**Finding the pressure at which HfNbSe4 (P2/m) reaches a target change in volume per atom**

We want a change in volume per atom of -6.73 % for HfNbSe4 (P2/m), within 0.30 %. The setting to change is the pressure. All runs are PBE+D3(BJ) calculations in VASP 6.6.1. The available settings are 1, 2, 3 and 4 GPa. Runs at any other setting are not possible.

The first run, at 1 GPa, gives -2.27 %. The first run already sat at an end of the range and came out too high. So the search can only move in one direction. We try 2 GPa next. It gives -4.16 %. By a straight line through the last two runs, the target lies near 3.4 GPa. The nearest setting is 3 GPa. It yields -5.81 %. Fit a straight line to the last two points. It predicts the target at about 3.6 GPa. So we try 4 GPa, which gives -7.27 %. No setting meets the target. The target of -6.73 % lies between the results for 3 GPa and 4 GPa, which are neighbours. Neither result is within the tolerance. The closest is 4 GPa, with -7.27 %. A straight line between the two results reaches -6.73 % at about 3.6 GPa.

The table below lists all runs in the order they were made.

```
pressure (GPa)  change in volume (%)
1                              -2.27
2                              -4.16
3                              -5.81
4                              -7.27
```